At which biaxial strain in the (0001) plane does NaNbO3 (R3c) have a mean nearest-neighbour distance of 2.026 Å, within 0.001 Å? To find out, we run PBEsol calculations in VASP at several settings. Here the available settings are 0, +0.8, +1.6 and +2.4 %, and results exist for no others.

We begin at 0 % and obtain 1.998 Å. As the value we have is too low, we use the fact that stretching a crystal usually moves its atoms apart to decide where to go next. This points to +1.6 %, for which the calculation gives 2.016 Å. On a straight line through the last two points, the target lies at about +2.49 %. The closest setting we can use is +2.4 %, and there the result is 2.026 Å. That is close enough to the target, and the search is complete after three runs.